This part of the data set asks which of 11 crystals that contain arsenic has an effective hole mass of 0.26 mₑ, within 0.03 mₑ. The effective hole mass is calculated for one candidate at a time with HSE06 in VASP. The following table collects the band gap of the candidates, as found in earlier calculations.

```
candidate        structure  band gap (eV)
ZnAl4As4Se             R3m          2.179
GaIn6As7                R3          0.500
CaMg2AsP              P3m1          2.017
Sc2AgAsSe2           I-4m2          1.931
ZnSnAsP         I2_12_12_1          1.179
Al5Ga3As4P4             Cm          1.144
InCdAsTe               R3m          0.379
CsNa2As            Heusler          1.187
In6SbAsP4             C222          0.791
Al2GaCd3As3Se3          Cm          1.686
Sc6AsN5               P31m          2.759
```

The choice of candidates is guided by earlier results for crystals that contain arsenic. In these, a larger band gap has mostly come with a larger effective hole mass. Sc6AsN5 is calculated first, with a result of 0.81 mₑ. The last result is too high, so a crystal with a smaller band gap is next: CsNa2As, whose band gap is 1.187 eV. It gives 0.26 mₑ. With this result the search is complete. It took two runs in total.